**Biaxial strain in the (0001) plane needed for a given in-plane stress in SiC2 (P-3m1)**

This search looks for the biaxial strain in the (0001) plane at which the in-plane stress of SiC2 (P-3m1) comes to 2.938 GPa, to within 0.600 GPa. PBEsol calculations, run in GPAW. Runs are possible only at -1, -0.5, +0.5 and +1 %.

The starting run, at +1 %, yields 5.426 GPa.

As more stretching needs more tensile stress, a value that is too high calls for a step toward −0.5 %. That run gives −2.668 GPa.

The last two runs put the target at about +0.54 % on a straight line. The closest setting, +0.5 %, gives 2.706 GPa.

This is within tolerance of the target, so the search ends.

Runs so far, in the order they were carried out:

```json
[
  {"strain (%)": 1, "in-plane stress (GPa)": 5.426},
  {"strain (%)": -0.5, "in-plane stress (GPa)": -2.668},
  {"strain (%)": 0.5, "in-plane stress (GPa)": 2.706}
]
```